Our aim is a mean nearest-neighbour distance of 2.467 Å for Pt3Te2Se2S2 (single layer), within 0.001 Å, by choosing the biaxial strain in its plane. We find the right setting through r2SCAN calculations done with VASP. The settings open to us are limited to -1, 0, +1 and +2 %, so only these can be considered.

The first run, at +2 %, gives 2.493 Å. The result is too high. Physics helps with the next choice here: stretching a crystal usually moves its atoms apart. Following this, we move to +1 %, which gives 2.484 Å. If we draw a straight line through the last two results, it meets the target near -0.9 %. We therefore run at -1 %, the closest available setting, and obtain 2.467 Å. The result is within the tolerance of the target value, so no further runs are needed. In total the search took three runs.